A bulk modulus of 78.0 GPa, within 6.0 GPa, is the target for a search among 14 crystals that contain strontium. Each candidate is calculated in turn with PBEsol in the unnamed code.

The formation energy of each candidate is known from earlier calculations and is listed below.

```json
[
  {"candidate": "KSrTi2O6", "structure": "P4/mmm", "formation energy (eV/atom)": -2.7994},
  {"candidate": "SrCuPdGe2", "structure": "I-4m2", "formation energy (eV/atom)": -0.5615},
  {"candidate": "SrGa3Pt", "structure": "I4mm", "formation energy (eV/atom)": -0.6836},
  {"candidate": "Sr2ScMnO5F", "structure": "Pmmm", "formation energy (eV/atom)": -2.8870},
  {"candidate": "SrCaNb2O6", "structure": "P4/mmm", "formation energy (eV/atom)": -2.8777},
  {"candidate": "SrCuGe3", "structure": "I4mm", "formation energy (eV/atom)": -0.3895},
  {"candidate": "Sr2HfTaO6", "structure": "P4/mmm", "formation energy (eV/atom)": -3.1501},
  {"candidate": "SrCa5GeSnO2", "structure": "Amm2", "formation energy (eV/atom)": -1.6325},
  {"candidate": "SrCdSi", "structure": "P-6m2", "formation energy (eV/atom)": -0.3512},
  {"candidate": "SrCd", "structure": "CsCl type", "formation energy (eV/atom)": -0.3158},
  {"candidate": "Na2SrCdSb2", "structure": "Pmc2_1", "formation energy (eV/atom)": -0.6194},
  {"candidate": "Sr2SiGeO6", "structure": "Fm-3m", "formation energy (eV/atom)": -2.6071},
  {"candidate": "SrCa2As2", "structure": "P-3m1", "formation energy (eV/atom)": -1.1740},
  {"candidate": "SrCoGe2O6", "structure": "C2/c", "formation energy (eV/atom)": -1.8134}
]
```

Earlier results for crystals that contain strontium show that those with a higher formation energy mostly have a lower bulk modulus. For crystals that contain strontium, this is used to guide the choice.

A value of 199.3 GPa is calculated for the first candidate, Sr2SiGeO6. With the result too high, SrCuPdGe2 is calculated next, as its formation energy of -0.5615 eV/atom is higher. The value obtained is 86.5 GPa. A linear estimate from the last two results places the target at a formation energy near -0.4074 eV/atom. The closest remaining candidate is SrCuGe3, at -0.3895 eV/atom, which yields 72.7 GPa. This crystal is therefore the one sought, and the search ends after three runs.